For GeBi2Te2Se2 (I-4m2), the question is which pressure gives a lattice parameter c of 11.9945 Å within 0.0300 Å. It is answered with PET-OMat-S calculations, run in UPET. Calculations can be run only at the settings 0, 2, 4 and 8 GPa, so the answer has to be taken from among these values.

Starting at 0 GPa, the calculation gives 12.0567 Å. Here the value is too high, and pressure usually shortens the lattice parameters. This points to 2 GPa as the next setting, which yields 11.8818 Å. The target of 11.9945 Å falls between the results for 0 GPa and 2 GPa, which are adjacent settings, and neither result is close enough. Of the two, 0 GPa comes nearest with 12.0567 Å. Interpolating linearly, the target would be met at roughly 0.7 GPa.